Among 10 films that contain lead, the aim is to find one with an electron affinity of 3.8 eV, within 0.1 eV, by calculating the electron affinity with PBE in PySCF for one candidate after another. Earlier calculations provide the band gap for every candidate, as collected in the following table.

```
candidate	crystal structure	film	band gap (eV)
PbSe(110)	rock salt	8.8 Å	1.1
Pb3Te2Se(11-20)	P-3m1	9.1 Å	0.9
Pb2TeSe(11-20)	R-3m	9.0 Å	1.0
SiGe2Pb(11-20)	R3m	4.2 Å	0.4
SnPbTeS(11-20)	R3m	8.8 Å	1.0
SnPb2S3(010)	P2_1/m	4.2 Å	1.6
PbS(110)	rock salt	4.2 Å	1.8
SnPb4Se5(100)	I4/mmm	4.4 Å	1.4
Pb5SeS4(100)	C2/m	12.3 Å	1.0
Pb2SeS(11-20)	R-3m	4.3 Å	1.6
```

Earlier results for films that contain lead show that those with a larger band gap mostly have a smaller electron affinity, which guides the choice among these candidates.

To begin with, PbSe(110) is calculated and yields 3.6 eV. Too low a result calls for a smaller band gap, and Pb2TeSe(11-20), with 1.0 eV, gives 3.7 eV. Since this is within the tolerance of the target value, this crystal is the one that was looked for, found after two runs.